**Search among crystals that contain gallium for a given maximum zone-centre phonon frequency without LO shift**

Calculations with PET-OMAD-S in UPET, one candidate at a time, look for a maximum zone-centre phonon frequency without LO shift of 316.80 cm⁻¹ within 10.00 cm⁻¹ among 14 crystals that contain gallium. Candidates and their known mean atomic mass:

\begin{tabular}{lrr}
\hline
candidate & structure & mean atomic mass (u) \\
\hline
AlGa2As3 & P3m1 & 65.20 \\
AlGa2SbAs2 & I-4m2 & 73.01 \\
GaCdPd10As2 & Pmmm & 99.73 \\
GaInAs2 & R3m & 83.60 \\
Ga2In4As3P3 & P3m1 & 76.37 \\
Al3GaSb4 & Pm & 79.71 \\
Ga6Sb2AsP3 & P3m1 & 69.14 \\
YGa2Pd & Cmmm & 83.69 \\
ScAl2GaN4 & R-3m & 28.08 \\
GaIn2As3 & I-4m2 & 87.35 \\
Al4Ga2Sb3As3 & Cm & 69.79 \\
AlGa2In2P5 & Cm & 55.09 \\
Ga3InB2Sb6 & P3m1 & 89.68 \\
GaAl3As4 & Pm & 56.29 \\
\hline
\end{tabular}

Earlier results for crystals that contain gallium show that a higher mean atomic mass mostly goes with a lower maximum zone-centre phonon frequency without LO shift. This guides the choice of candidates. Starting with Ga2In4As3P3: maximum zone-centre phonon frequency without LO shift 349.85 cm⁻¹. The result is too high, which points to a higher mean atomic mass. The next candidate is therefore Al3GaSb4, with a mean atomic mass of 79.71 u, and it gives 313.10 cm⁻¹. Match found after two runs: this crystal meets 316.80 cm⁻¹ within tolerance.